Problem: at which strain along [001] under uniaxial stress does the band gap of ZrHf3O8 (P-42m) reach 4.935 eV, within 0.020 eV? We answer this with r2SCAN calculations in the unnamed code. Calculations are available only at the following settings: -3, -2, -1 and 0 %.

At 0 %, the first result is 5.011 eV. Here the first result is too high, and it came from an extreme setting. That leaves settings on one side only. Taking −1 % next, we obtain 4.923 eV. We have reached the target of 4.935 eV within the tolerance, so we stop. By interpolation, the setting for exactly 4.935 eV is about −0.86 %.